For Ba4Ta2O9 (P6_3/m), the biaxial strain in the (0001) plane is varied until the mean nearest-neighbour distance reaches 2.1466 Å, within 0.0007 Å. Each value comes from PET-OMAD-S in UPET 0.3.1. Settings available for runs: -2.4, -1.2, 0, +1.2 and +2.4 %. Intermediate values are not covered.

A first run at +1.2 % yields 2.1539 Å. Stretching a crystal usually moves its atoms apart. With the value so far too high, the search continues at 0 %, which yields 2.1499 Å. A straight line through the last two runs reaches the target at about −1.0 %. The nearest available setting is −1.2 %, which gives 2.1466 Å. The result lies within the tolerance, and the search ends after three runs.